The aim here is to find the shear strain between [100] and [010] at which LaAlO3 (Imma) has a band gap of 4.021 eV, within 0.009 eV. The calculations use rVV10 in Quantum ESPRESSO. For the structures, we relied on a prior relaxation with PBEsol. We only have calculations at 0, +1.12, +2.25 and +3.38 %, so those are the settings to choose from.

A first calculation at 0 % comes out at 3.845 eV. At the end of the range, the first run gave a value that is too low. That leaves settings on one side only. Next is +1.12 %, which gives 3.937 eV. Going by a straight line through the last two runs, the target should be at about +2.1 %. Running at the nearest setting, +2.25 %, gives 4.002 eV.

That moved toward the target but fell short, so we continue to +3.38 % and get 4.024 eV. This lands within the tolerance around the target of 4.021 eV, so no further runs are needed. By interpolation between runs, the setting for exactly 4.021 eV is about +3.23 %.